We want to find the pressure at which Mo (bcc) has a Young's modulus of 336 GPa, give or take 1 GPa. The runs use PBEsol in Quantum ESPRESSO. The settings available for a run are 0, 2.5, 5 and 7.5 GPa, and nothing in between.

The first run, at 0 GPa, gives 328 GPa.

With the first run at the end of the range already too low, every remaining candidate lies on one side. The workflow picks 5 GPa and obtains 345 GPa.

Drawing a straight line through the last two points puts the target near 2.4 GPa. We run at 2.5 GPa, the closest setting we can use, and get 336 GPa.

That is close enough to 336 GPa, and the search ends after three runs.